Crystals that contain gallium: a search by band gap

Which of 12 crystals that contain gallium has a band gap of 1.7 eV, within 0.2 eV? The band gap is calculated for one candidate at a time, with HSE06@PBE in GPAW 26.7.0. The geometries used here were relaxed with another method, PBEsol. The mean atomic mass of each candidate is already known:

```
candidate	mean atomic mass (u)
Al2Ga2SbAs3 (Pm)	67.49
GaIn3AsP3 (Pmm2)	72.75
GaInP2 (P-4m2)	61.62
Ga5InN6 (P31m)	45.62
Ga3AlAs4 (P-4m2)	66.98
Y2AlGaN4 (Cm)	41.32
Lu2AlGaO6 (C2/m)	54.26
GaHO2 (Pmn2_1)	25.68
YAl2Ga2InN6 (P1)	40.10
AlGa10SbP12 (P1)	50.74
GaInAu2S6 (P1)	77.08
YAl2GaN4 (P-42m)	33.58
```

The rule for crystals that contain gallium is simple. A higher mean atomic mass mostly comes with a smaller band gap. So mean atomic mass guides the search.

We begin with GaIn3AsP3 and get 1.2 eV. Below the target. The next candidate, Al2Ga2SbAs3, has a lower mean atomic mass of 67.49 u. It gives 1.2 eV. Too low. Next is GaInP2, whose mean atomic mass is lower (61.62 u). The result is 1.8 eV. The result meets 1.7 eV. This is the crystal we sought, found after three runs.